Adjusting biaxial strain in the (0001) plane to reach a target in-plane stress for Au5Sn (R32)

At which biaxial strain in the (0001) plane does the in-plane stress of Au5Sn (R32) come to 1.980 GPa within 0.400 GPa? This was determined from a series of r2SCAN calculations performed with VASP. Runs are available at -3, -1.5, +1.5 and +3 % and at no other settings.

Starting at -3 %, we obtain -5.640 GPa.

The current value is too low. As more stretching needs more tensile stress, the appropriate next setting is +1.5 %, and this yields 1.935 GPa.

This meets the target within the tolerance, and the search is therefore complete.